The aim is the pressure at which the mean nearest-neighbour distance of RbIn6Ag4 (P-6m2) comes to 2.988 Å, within 0.007 Å. The runs use PET-OMat-S in UPET 0.3.1. No setting other than 0, 2, 4 and 8 GPa can be run.

Run one, at 2 GPa: 2.943 Å. It is known that pressure usually brings the atoms closer together. The value so far is too low, so the search continues with 0 GPa, which yields 2.993 Å.

The value falls within the tolerance, and no further runs are needed. By interpolation, the setting for exactly 2.988 Å is about 0.20 GPa.